# Screening crystals that contain lutetium by band gap

Which of 13 crystals that contain lutetium has a band gap of 3.94 eV, within 0.20 eV? We calculate the band gap with rSCAN in VASP, one candidate at a time. The calculations start from crystal structures that PBE has already relaxed.

The table lists the mean atomic mass of each candidate, which we already know.

| candidate | structure | mean atomic mass (u) |
|---|---|---|
| LuMn2Sb2 | P-3m1 | 105.67 |
| LaLuAl2O6 | P4/mmm | 46.38 |
| LuInO3 | I4/mcm | 67.56 |
| LuAlO3 | R3c | 49.99 |
| LuGaO3 | I4/mcm | 58.54 |
| Lu2ZrS2N2 | P-6m2 | 76.19 |
| Lu2GaInO6 | P-6m2 | 63.05 |
| LuY3O6 | R3 | 53.77 |
| Lu2MgO4 | I4/mmm | 62.61 |
| NaLuO2 | I4_1/amd | 57.49 |
| NaLuO2 | R-3m | 57.49 |
| La2LuYO6 | P3m1 | 63.77 |
| Cs2LiLuCl6 | Fm-3m | 66.04 |

Among crystals that contain lutetium, a higher mean atomic mass mostly goes with a smaller band gap, according to earlier results. This guides our next pick.

1. The first candidate is Lu2ZrS2N2. It gives 1.21 eV.
2. We need a higher value, so we choose LuY3O6, with a lower mean atomic mass of 53.77 u. Its result is 4.95 eV.
3. A straight line through the last two results puts the target at a mean atomic mass of about 59.82 u. Of the candidates left, LuGaO3 comes nearest (58.54 u), and it gives 4.31 eV.
4. Linear estimate: a mean atomic mass of about 61.30 u. Among the remaining crystals, Lu2MgO4 (62.61 u) comes nearest, and its result is 3.87 eV.

The result lies within the tolerance of the target, which makes this the crystal we seek.